This section searches 13 crystals of three elements for a density of 4.5 g/cm³ within 0.2 g/cm³, calculating one candidate at a time with PET-OMat-S+D3(BJ) in UPET. The candidates are listed below with their mean atomic mass, which is known beforehand.

| candidate | structure | mean atomic mass (u) |
|---|---|---|
| HgICl | P-4m2 | 121.0 |
| Ga3In2P5 | R3m | 59.4 |
| NbInC2 | P6_3mc | 57.9 |
| ZrSnSe4 | P-3m1 | 87.6 |
| Al2AsP | Cm | 40.0 |
| GaIn3S4 | P3m1 | 67.8 |
| Zr3Si3N8 | Imm2 | 33.6 |
| MgZn3O4 | Pmm2 | 35.6 |
| InBiTe3 | C2/m | 141.3 |
| AlInSe3 | R3c | 75.7 |
| Hg4Te3S | P-43m | 152.2 |
| ZrSi2O6 | C222 | 27.0 |
| GeAsSe | Pnna | 75.5 |

Earlier results for crystals of three elements show that those with a higher mean atomic mass mostly have a higher density. This guides the choice of the next candidate.

1. The first candidate is GeAsSe, whose density comes out as 5.0 g/cm³.
2. The result exceeds the target. The next candidate is therefore Ga3In2P5, whose mean atomic mass is lower at 59.4 u. Its result is 4.4 g/cm³.

At 4.4 g/cm³, the value for Ga3In2P5 lies within the tolerance, which concludes the search after two runs.